Crystals of space group R-3m screened by longitudinal speed of sound

Task: among 10 crystals of space group R-3m, find one with a longitudinal speed of sound of 8.0 km/s, within 0.2 km/s. The longitudinal speed of sound is calculated one candidate at a time with r2SCAN in VASP.

Each candidate comes with a known mean atomic mass, as follows:

| candidate | mean atomic mass (u) |
|---|---|
| Y3GaN4 | 49.06 |
| ScInTe2 | 103.74 |
| NiO | 37.35 |
| CdSnAs2 | 95.24 |
| Mg2AlGa3O8 | 29.48 |
| Cs4SeS | 107.11 |
| Cu | 63.55 |
| BaSiF6 | 34.93 |
| YSc2AlN4 | 32.73 |
| YSc2GaN4 | 38.07 |

Among crystals of space group R-3m, those with a higher mean atomic mass mostly have a lower longitudinal speed of sound, according to earlier results. The choice follows that.

A first run on BaSiF6 returns a longitudinal speed of sound of 4.8 km/s.

The last result is below the target, so the search moves to a lower mean atomic mass. Mg2AlGa3O8, with 29.48 u, gives 8.0 km/s.

The search ends here, after two runs. This crystal is the one sought.